### Candidate search for a specified minimum direct gap among crystals with the wurtzite structure

Calculations with r2SCAN+D3(BJ) in GPAW were run on one candidate at a time to find which of 13 crystals with the wurtzite structure had a minimum direct gap of 4.4 eV, within 0.2 eV. The following values of volume per atom, one per candidate, came from earlier calculations.

\begin{tabular}{lr}
\hline
candidate & volume per atom (Å³) \\
\hline
ZnTe & 27.80 \\
InAs & 27.94 \\
GaAs & 22.57 \\
BP & 11.55 \\
InP & 25.31 \\
AlN & 10.35 \\
BN & 5.85 \\
ZnO & 11.65 \\
MgTe & 33.20 \\
MgSe & 25.91 \\
BAs & 13.53 \\
SiC & 10.30 \\
MgO & 11.68 \\
\hline
\end{tabular}

For crystals with the wurtzite structure, earlier results indicated that minimum direct gap mostly fell as volume per atom rose, with a larger volume per atom giving a smaller minimum direct gap. Candidates were chosen accordingly.

The search began with BP, whose minimum direct gap came out as 2.9 eV. The result was below the target, so the next candidate had a smaller volume per atom. This was BN (5.85 Å³), which gave 9.0 eV. A straight line through the last two results put the target at a volume per atom of about 10.15 Å³. Of the remaining candidates, SiC came nearest, with 10.30 Å³, and it gave 4.5 eV. With a result within the tolerance around the target of 4.4 eV, this crystal was taken as the match after three runs.